Identification of a crystal with a specified electron affinity among single layers

The objective was an electron affinity of 3.102 eV, within 0.090 eV, from one of 13 single layers. Candidates were calculated one after another in Quantum ESPRESSO with WC.

The band gap of each candidate was already known from earlier calculations and is listed below.

| candidate | band gap (eV) |
|---|---|
| GaSe | 2.07 |
| PtTe2 | 0.70 |
| MgCl2 | 6.02 |
| Bi2Se3 | 0.84 |
| InBr3 | 2.99 |
| WMoSe4 | 1.55 |
| BN | 4.64 |
| ZnCl2 | 4.60 |
| GeS | 1.28 |
| Mo3Te2Se4 | 1.39 |
| GeO | 2.10 |
| Al2SeS | 1.99 |
| Bi2Te3 | 0.95 |

Previous results for single layers had shown that a larger band gap was mostly accompanied by a smaller electron affinity, and the next pick was based on this.

The initial candidate, PtTe2, yielded an electron affinity of 4.082 eV.

To bring the value down, a larger band gap was needed. GeO, at 2.10 eV, was calculated and returned 3.449 eV.

By linear estimate, the target corresponded to a band gap of about 2.87 eV. InBr3 was the closest remaining match at 2.99 eV and gave 4.282 eV.

InBr3 did not follow the rule of thumb: its result moved away from the target. The band gap alone was therefore not decisive, and further candidates were calculated. With the result too high, the search moved to a larger band gap: BN (4.64 eV), which gave 1.237 eV.

To bring the value up, a smaller band gap was needed. ZnCl2, at 4.60 eV, was calculated and returned 3.150 eV.

The result met the target of 3.102 eV within the tolerance, so this was the crystal being sought.